Our task is to find the pressure at which SrSiO3 (cubic perovskite) has a density of 5.696 g/cm³, within 0.020 g/cm³. We shall do this by running PBEsol calculations in Quantum ESPRESSO 7.5. Each calculation has to use one of the settings listed here: 0, 5, 10 and 15 GPa.

At 0 GPa, the first run comes out at 5.576 g/cm³. At the moment the value is too low. It helps to recall that pressure raises the density. Following this, we choose 10 GPa, and the result is 5.812 g/cm³. If we draw a straight line through the last two results, it meets the target at roughly 5.1 GPa. We therefore run at 5 GPa, the closest available setting, and get 5.698 g/cm³. That meets the target: at 5 GPa the value is 5.698 g/cm³.